Screening of crystals that contain silicon for a chosen elastic constant C12

Using the unnamed code with PBE, the elastic constant C12 was computed candidate by candidate to find which of 14 crystals that contain silicon comes to 27 GPa within 6 GPa.

Earlier calculations provide the volume per atom of each candidate, as given in the table below.

| candidate | structure | volume per atom (Å³) |
|---|---|---|
| Mg4SiSn3P8 | P3m1 | 24.657 |
| Si9Sn | I-4m2 | 21.778 |
| Mn2CoSi | F-43m | 11.085 |
| Mo3Si | Pm-3n | 14.764 |
| CoPtSi4 | R-3m | 14.507 |
| FeSi | P2_13 | 11.000 |
| W2SiC | P4/mmm | 13.213 |
| MoSiC2 | P3m1 | 11.733 |
| VCoSi | half-Heusler | 13.259 |
| MgSiN2 | P3m1 | 11.094 |
| Si5GeC4 | I-4 | 12.229 |
| SiGeO4 | I-4 | 15.906 |
| Si2Ge3Sn | I-4m2 | 24.362 |
| La2Si3N4O3 | P-42_1m | 13.189 |

Since, for crystals that contain silicon, a larger volume per atom has mostly been found together with a lower elastic constant C12, this trend served as a guide for the choice.

Calculation starts with CoPtSi4, which gives 111 GPa. Too high. A crystal with a larger volume per atom is chosen, Si9Sn (21.778 Å³), and gives 28 GPa. This matches 27 GPa within the tolerance, and the search ends with this crystal.